We want to know at which strain along [100] under uniaxial stress the minimum direct gap of Zr2HfGeO8 (P1) reaches 3.82 eV, within 0.01 eV. We answer this with WC calculations in SIESTA 5.4.2. The atomic positions and cell shapes had already been relaxed with PBE, not with the method used for these calculations. Runs are available at -1.5, -0.75, 0, +0.75 and +1.5 % and at no other settings.

Starting at 0 %, we get a result of 3.87 eV. The result is too high, but a single run says nothing about which way to go. A second run at -1.5 % gives 3.93 eV. Fitting a straight line through the last two runs, we expect the target near +1.25 %. The closest setting available is +1.5 %, and there the result is 3.77 eV. Drawing a straight line through the last two points puts the target near +0.56 %. We run the closest available setting, +0.75 %, and obtain 3.83 eV. The result is close enough to the target of 3.82 eV, and no further runs are needed.